At which pressure does the density of NbMoN2 (P-6m2) come to 8.760 g/cm³? The tolerance is 0.010 g/cm³. Runs are done with MACE-MPA-0 in MACE. Calculations can be done for 0, 2.5, 5, 7.5 and 10 GPa and for no other settings.

First setting 0 GPa. The value comes out as 8.521 g/cm³. Pressure raises the density. The value so far is too low. So 5 GPa is tried next. It gives 8.643 g/cm³. Drawing a straight line through the two latest runs points to about 9.8 GPa. So the next run is at 10 GPa, which gives 8.759 g/cm³. This is within the tolerance. The search ends here.